The aim is to find the biaxial strain in the (001) plane at which the mean nearest-neighbour distance of ZnS (zinc blende) equals 2.3085 Å to within 0.0007 Å. I use LDA calculations carried out with CP2K 2026.2. The settings available to me were 0, +0.8, +1.6 and +2.4 %, and I have no results in between.

I start at 0 % and obtain 2.2989 Å.
At this point my result was too low. It is known that stretching a crystal usually moves its atoms apart, so the next setting I chose was +1.6 %, and it yielded 2.3086 Å.
The result agrees with 2.3085 Å within the tolerance, which concluded the search. In total I made two runs.